Calculations with r2SCAN, carried out in the unnamed plane-wave code for one candidate after another, are used to find which of 8 films with (110) faces has a band gap of 4.79 eV within 0.10 eV.

Each candidate has a mean nearest-neighbour distance known from earlier calculations. These values appear in the following table.

| candidate | crystal structure | film | mean nearest-neighbour distance (Å) |
|---|---|---|---|
| NbN(110) | I4_1md | 17.5 Å | 2.180 |
| ZrGeTe4(110) | Cmc2_1 | 3.9 Å | 2.684 |
| LaNbO4(110) | C2/c | 4.9 Å | 1.919 |
| Sr2SnO4(110) | Cmce | 7.8 Å | 2.111 |
| IrRuSiGe(110) | P4mm | 8.2 Å | 2.500 |
| CuSe(110) | zinc blende | 9.6 Å | 2.322 |
| WMoN(110) | P2/m | 7.4 Å | 2.096 |
| HfO2(110) | P4_2/mnm | 10.4 Å | 2.017 |

Among films with (110) faces, a larger mean nearest-neighbour distance has mostly gone together with a smaller band gap in earlier results, and the search makes use of this.

Calculated first, IrRuSiGe(110) has a band gap of 0.00 eV. Since the value falls short of the target, the search moves to LaNbO4(110), whose mean nearest-neighbour distance of 1.919 Å is smaller. Its result is 4.83 eV. With this result inside the tolerance, the search among the crystals stops here.